A crystal with the target defect formation energy among lanthanum vacancies

Among 9 lanthanum vacancies, I searched for one whose defect formation energy equals 1.67 eV to within 0.40 eV, using PBE calculations in the unnamed code, one candidate at a time. Earlier calculations provide the outward shift of the neighbours for each candidate, as listed in the following table.

<table>
<tr><th>candidate</th><th>crystal structure</th><th>defect</th><th>mean outward shift of neighbours (Å)</th></tr>
<tr><td>CaLaSn</td><td>P6_3/mmc</td><td>La vacancy, cell of 35 atoms</td><td>-0.067</td></tr>
<tr><td>LaAs</td><td>rock salt</td><td>La vacancy, cell of 31 atoms</td><td>0.104</td></tr>
<tr><td>La2Au5Pd5</td><td>P-3m1</td><td>La vacancy, cell of 35 atoms</td><td>-0.037</td></tr>
<tr><td>La2Ti2O7</td><td>Cmc2_1</td><td>La vacancy (7-fold site), cell of 43 atoms</td><td>0.157</td></tr>
<tr><td>La2C3</td><td>I-43d</td><td>La vacancy, cell of 39 atoms</td><td>0.211</td></tr>
<tr><td>LaSbTe</td><td>P4/nmm</td><td>La vacancy, cell of 23 atoms</td><td>0.000</td></tr>
<tr><td>LaRh3B2</td><td>P6/mmm</td><td>La vacancy, cell of 35 atoms</td><td>-0.035</td></tr>
<tr><td>La4Ti3O12</td><td>R-3</td><td>La vacancy (6-fold site), cell of 37 atoms</td><td>0.227</td></tr>
<tr><td>La4Mg3Zn</td><td>Im-3m</td><td>La vacancy, cell of 31 atoms</td><td>-0.120</td></tr>
</table>

Earlier results for lanthanum vacancies show that those with a larger outward shift of the neighbours mostly have a higher defect formation energy. I used this to guide the choice of the next candidate. The defect formation energy of the La vacancy in La2Ti2O7, the first candidate, is 12.50 eV. Because this is too high, I picked the La vacancy in La4Mg3Zn next, with a smaller outward shift of the neighbours (-0.120 Å). The calculation yields 1.81 eV. This crystal is therefore the one I was looking for.